For Rb2CrAgF6 (Fm-3m), the volume per atom should come to 17.06 Å³, within 0.01 Å³. Calculations with SevenNet-0 in SevenNet determine the strain along [110] under uniaxial stress needed. Calculations are available only at the following settings: -3, -2, -1 and 0 %.

We start at -3 % and obtain 16.98 Å³. So far the result is too low. It is known that stretching a crystal usually gives it more volume. The search therefore continues with -2 % and obtains 17.02 Å³. The linear estimate from the last two runs is about -1.0 %. We take -1 %, the nearest setting available, and obtain 17.06 Å³. With this value inside the tolerance, no further runs are needed.